**Which crystal fits? A target effective hole mass among crystals of three elements**

The task is to find a crystal among 10 crystals of three elements whose effective hole mass is 1.2 mₑ. A deviation of 0.1 mₑ is allowed. We calculate one candidate after another with PBE in CP2K. We start from known values. The table shows the minimum direct gap of each candidate, taken from earlier calculations.

```
candidate,structure,minimum direct gap (eV)
AlTlH4,C2/c,1.4
ScBN2,P3m1,2.1
LiMgF3,Cmcm,7.1
HfTi3O8,P2/m,1.9
Ba3CaCl8,Pm-3m,4.7
Y3Si6N11,P4bm,3.1
SrLiP,P-62m,1.6
YAlN2,I4_1/amd,1.1
ZrPtGe,half-Heusler,1.8
Zr3HfO8,Immm,3.6
```

The choice is guided by earlier results for crystals of three elements. In those, the minimum direct gap and the effective hole mass mostly increase together. A larger minimum direct gap therefore points to a larger effective hole mass.

We begin with YAlN2, which gives 0.4 mₑ. The result is below the target. The next candidate should have a larger minimum direct gap. We take Y3Si6N11, whose minimum direct gap is 3.1 eV. It gives 1.6 mₑ. The last two results give a linear estimate. The target should lie at a minimum direct gap of about 2.4 eV. Among those left, ScBN2 is closest at 2.1 eV. It yields 1.1 mₑ. The result is close enough to the target. This crystal is the answer.